### Finding the biaxial strain in the (001) plane at which Pb2ClOF (Cmme) reaches a given minimum direct gap

In this exercise we look for the biaxial strain in the (001) plane at which Pb2ClOF (Cmme) has a minimum direct gap of 2.818 eV, within 0.007 eV. The calculations are done with PBE in Quantum ESPRESSO. In this exercise the calculations can be carried out only at the settings 0, +0.8, +1.6 and +2.4 %, so the answer must be chosen from among these values.

Starting at 0 %, we find 2.767 eV. The value from the first run, made at an extreme setting, is too low. Because no setting lies further out on that side, the search must turn toward the others, and the next run, with +1.6 %, gives 2.836 eV. With the target bracketed by the runs at 0 % and +1.6 %, we take +0.8 % as the next setting and find 2.802 eV. The settings +0.8 % and +1.6 % are neighbours among those available, and the target of 2.818 eV lies between their results, yet neither result falls within the tolerance. The closer of the two is +0.8 %, with 2.802 eV. A straight line drawn between the two results would reach the target at about +1.18 %.